This search concerns LiNbO3 (R-3c): which pressure brings its change in volume per atom to -8.06 %, within 0.30 %? Each run is a calculation with PBEsol in VASP. Calculations are possible at 4, 8, 12 and 16 GPa and at no other settings.

Starting at 8 GPa, the result is -4.55 %. The result exceeds the target. To find which way to go, a further run is made at 12 GPa, which gives -6.44 %. A linear estimate through the two latest runs gives about 15.4 GPa. The run at the nearest setting, 16 GPa, yields -8.15 %. The target is -8.06 %, and this result falls within the tolerance. The search ends after three runs.